# A wanted band gap for Te (P3_121) by adjusting the share of Te replaced by Se

The aim is the share of Te replaced by Se at which Te (P3_121) has a band gap of 0.59 eV, to within 0.06 eV. Calculations use HSE06@PBE in GPAW. Geometries come from a prior relaxation with PBE. Runs are restricted to 0, 22.2, 55.6, 88.9 and 100 %, and the search is confined to these settings.

First, 22.2 %: the run gives 0.72 eV.
That is too high, and one run does not show which way to go, so a second run follows at 88.9 %. It gives 1.48 eV.
Wrong direction. Going to the other side, at 0 %, the result is 0.57 eV.
Since the result is within the tolerance, the search ends.